Target volume per atom of HfN (NiAs type): scan over biaxial strain in the (0001) plane

The task was to find the biaxial strain in the (0001) plane at which the volume per atom of HfN (NiAs type) reached 11.56 Å³, within 0.02 Å³. This was answered with calculations using PBE in Quantum ESPRESSO. The available settings were -1, -0.5, 0, +0.5 and +1 %, and no runs were made at other values.

The first run, at 0 %, gave 11.74 Å³. The next setting followed from physics: stretching a crystal usually gives it more volume. As the value was too high, we ran -0.5 %, which gave 11.65 Å³. A straight line through the last two runs reached the target at about -1.00 %. The nearest available setting was -1 %, which gave 11.56 Å³. This met the requirement, and no further runs were made.